### Screening crystals of space group Pmc2_1 that contain silicon for a target bulk modulus

Among 8 crystals of space group Pmc2_1 that contain silicon, a crystal is sought whose bulk modulus equals 60.10 GPa to within 1.00 GPa. Candidates are calculated one after the other with PET-OMAD-S in UPET. Earlier calculations provide the volume per atom for each candidate, as given in the following table.

| candidate | volume per atom (Å³) |
|---|---|
| SrTiSi2 | 21.54 |
| PdPtSiGe | 15.33 |
| ZrNbSi2 | 16.13 |
| TiPt2Si | 14.91 |
| ZrPtSi2 | 16.23 |
| PdPtSi2 | 14.71 |
| TiPdSi2 | 14.46 |
| Zr2SiC | 14.32 |

For crystals of space group Pmc2_1 that contain silicon, earlier results indicate that the bulk modulus is mostly lower where the volume per atom is larger. The choice of the next candidate follows this.

1. A first calculation for ZrNbSi2 yields 154.54 GPa.
2. Since the value is too high, a candidate with a larger volume per atom follows, namely SrTiSi2 with 21.54 Å³. The calculation gives 60.69 GPa.

The result matches the target of 60.10 GPa, so this is the crystal that was looked for.